**Ta3CN2 (Amm2): adjusting strain along [010] under uniaxial stress to reach a required density**

We seek the strain along [010] under uniaxial stress for which the calculated density of Ta3CN2 (Amm2) equals 13.887 g/cm³ within 0.008 g/cm³. All runs use PBEsol in VASP. Calculations are available only at the following settings: 0, +0.75, +1.5 and +2.25 %.

Starting at +1.5 %, the calculation gives 13.941 g/cm³. Result so far: too high. Physical basis for the next step: stretching a crystal usually lowers its density. Next setting: +2.25 %, giving 13.891 g/cm³. This meets the target of 13.887 g/cm³ within the tolerance. The search is complete.